How a crystal with a target volume per atom is picked out from crystals of three elements

Here it is shown how one of 12 crystals of three elements can be found with a volume per atom within 0.5 Å³ of 22.8 Å³. Each calculation is made with PET-OMat-S in UPET 0.3.1 and covers a single candidate.

The table below gives the known mean atomic mass of all candidates.

```
candidate          mean atomic mass (u)
NiCuSn (I4/mmm)                      80
SiGeC (Imm2)                         38
WSiGe (Cmmm)                         95
Nb4C3N (Pm-3m)                       53
FeAgO2 (Cmcm)                        49
NaLuO2 (I4_1/amd)                    57
Pt2Bi3P (P2_1)                      175
Ga3AlN4 (Cm)                         37
PdTeSe (P3m1)                       104
CoPd3Ge2 (Amm2)                      87
MgZnSe2 (P-4m2)                      62
Zr3Ti5N4 (Amm2)                      47
```

From earlier results it is known that, for crystals of three elements, the volume per atom is mostly larger when the mean atomic mass is higher. This rule, which is limited to crystals of three elements, is followed here. The calculation is first made for Ga3AlN4, giving 11.5 Å³. The value is too low. The next candidate is therefore PdTeSe, whose mean atomic mass of 104 u is higher, and 22.8 Å³ is found for it. The target, 22.8 Å³, is met within the tolerance, so the search ends with this crystal after two runs.